# Selection from crystals that contain silicon by formation energy

For 8 crystals that contain silicon, the aim was to find one with a formation energy of -1.4488 eV/atom, within 0.0400 eV/atom. The formation energy was obtained one candidate at a time, with PBEsol in VASP.

Earlier calculations have already provided the volume per atom of every candidate. These values are listed here:

```
candidate      structure  volume per atom (Å³)
Sc6SiSnB             P-6                  19.4
HfTi7Si8            Fmmm                  14.5
Si3Ge4Sn             R3m                  22.9
Zn2Ag4Si2S5O3         P1                  17.3
Ti4Pt4SiGe3        P-43m                  17.1
SiC2O6              C222                   9.9
TiSiGe              P2/c                  14.6
SiCO4             I4_1md                   9.5
```

Earlier results for crystals that contain silicon show that those with a larger volume per atom mostly have a higher formation energy, and this was used to guide the choice of candidates.

The search was started with SiCO4, which gave -1.8658 eV/atom. Too low, so the search moved to a larger volume per atom, choosing HfTi7Si8 at 14.5 Å³. It gave -0.6054 eV/atom. The last two results, joined by a straight line, reach the target at a volume per atom of about 11.2 Å³. The candidate nearest to this, SiC2O6 (9.9 Å³), gave -1.4568 eV/atom. With this value the target of -1.4488 eV/atom is reached within the tolerance, and this crystal was taken as the answer after three runs.